This workflow searches 11 crystals with the cubic Laves structure for a density of states near the Fermi level of 1.487 states/eV per atom, accepting results within 0.050 states/eV per atom. Each candidate is calculated in turn with revTPSS in VASP 6.6.1.

The candidates and their mean nearest-neighbour distance, as found in earlier calculations, are as follows.

```
candidate  mean nearest-neighbour distance (Å)
BaAl2                                   3.1477
NbCo2                                   2.4939
HfCo2                                   2.5300
TiCo2                                   2.4516
CaAl2                                   2.9766
CaPd2                                   2.8556
ZrCo2                                   2.5477
Au2Bi                                   2.9736
SrAl2                                   3.0757
Au2P                                    2.8512
CaPt2                                   2.8494
```

Earlier results for crystals with the cubic Laves structure show that those with a larger mean nearest-neighbour distance mostly have a lower density of states near the Fermi level, and this guides the choice of the next candidate.

The calculation for CaPd2, the first candidate, yields a density of states near the Fermi level of 0.571 states/eV per atom. The last result is short of the target, so the search moves to NbCo2, which has a smaller mean nearest-neighbour distance (2.4939 Å). It returns 1.559 states/eV per atom. A straight line through the last two results puts the target at a mean nearest-neighbour distance of about 2.5203 Å. Of the remaining candidates, HfCo2 comes closest (2.5300 Å), and it gives 1.335 states/eV per atom. The search ends here without a match. On the basis of the results so far and the rule guiding the search, the wanted crystal should have a mean nearest-neighbour distance between 2.4939 Å and 2.5300 Å, but none of the candidates not yet calculated falls in that range. The closest result was that of NbCo2, at 1.559 states/eV per atom.